Using VASP with PBE, we vary the pressure for Rb2AgBiCl6 (P4/mmm) until its lattice parameter c comes to 10.1954 Å, within 0.0600 Å. The setting can take the values 0, 2, 4 and 8 GPa, and runs at intermediate settings are not possible.

A first run at 0 GPa yields 11.4670 Å. The value so far is too high. Since pressure usually shortens the lattice parameters, the next run moves to 4 GPa. It gives 10.5548 Å. The last step went the right way but not far enough, so we continue to 8 GPa. It gives 10.2056 Å. With 10.2056 Å at 8 GPa, the target of 10.1954 Å is met after three runs.